A target density among crystals that contain cadmium

Here we search 12 crystals that contain cadmium for one whose density comes to 5.28 g/cm³ within 0.10 g/cm³. Calculations with PBE in VASP are run for one candidate at a time. For each candidate we already know the mean atomic mass, as the following table shows.

```
candidate	structure	mean atomic mass (u)
Cd5PbS6	Cm	80.13
Sc4CdAs4S	R3m	62.40
Mn2Cd2N	Cmmm	69.74
SrCdF4	P4/mmm	46.00
CaCdGeSe3	P-6	77.01
MnCdTe2	C2/m	105.64
CdSnO2	Pm	65.78
CdGeAsP	R3m	72.73
BaCdBiF	P4/nmm	119.43
HgCdTe2	P-4m2	142.05
Zn3Cd	I4/mmm	77.14
Ca2ZnCdO4	P-42m	40.24
```

Our choice was guided by earlier results for crystals that contain cadmium, which show that those with a higher mean atomic mass mostly also have a higher density. Our first choice is MnCdTe2, with a calculated density of 6.64 g/cm³. Since we are above the target, we look for a lower mean atomic mass. For CdGeAsP it is 72.73 u, and the result is 4.74 g/cm³. The last two results define a straight line, which meets the target at a mean atomic mass of about 82.08 u. Of the remaining candidates, Cd5PbS6 with 80.13 u is nearest to this, and it gives 4.82 g/cm³. At this point the search comes to an end. The rule and the results so far call for a mean atomic mass between 80.13 u and 105.64 u, but every candidate still untried lies outside that range. The closest value obtained was 4.82 g/cm³, for Cd5PbS6.